## Target band gap of KTaO3 (cubic perovskite): search over strain along [111] under uniaxial stress

Runs with PBE in the unnamed code determine at which strain along [111] under uniaxial stress the band gap of KTaO3 (cubic perovskite) comes to 2.050 eV, within 0.010 eV. Runs are possible only at the following settings: -4.5, -3, -1.5 and 0 %.

The first run, at -1.5 %, gives 2.124 eV. The result lies above the target, and a single run gives no direction. The run at 0 % gives 2.160 eV. The last two runs, joined by a straight line, put the target at about -4.6 %. The run at -4.5 %, nearest available, gives 2.012 eV. Taking the last two runs as a straight line, the target falls at about -3.3 %. The closest setting available, -3 %, yields 2.074 eV. No setting meets the tolerance. The target of 2.050 eV lies between the results for the neighbouring settings -4.5 % and -3 %, but neither is close enough. The closer is -3 %, with 2.074 eV. A straight line between the two reaches the target at about -3.6 %.